Take Mg6ZnO7 (R-3m). Which strain along [0001] under uniaxial stress gives it a band gap of 3.394 eV, to within 0.010 eV? We'll find out by running PBE in VASP 6.6.1. The choices are -1.6, -0.8, 0, +0.8 and +1.6 %. Those are the only settings we can run.

Start with 0 %. It comes out at 3.329 eV. The value is too low. To see which way it moves, we need a second run. At −0.8 % it's 3.389 eV. Close enough to 3.394 eV. We can stop.